This search looks for the pressure giving ScTaO4 (Pc) a mean nearest-neighbour distance of 1.990 Å, with a tolerance of 0.001 Å. Each run is a PBEsol calculation in GPAW. Worth bearing in mind that runs are limited to 0, 3, 6 and 12 GPa.

First run at 12 GPa: 1.979 Å.

Because pressure usually brings the atoms closer together, and the current value is too low, 6 GPa is the setting to try next. It gives 1.990 Å.

Inside the tolerance, so no further runs are needed. Two runs in all.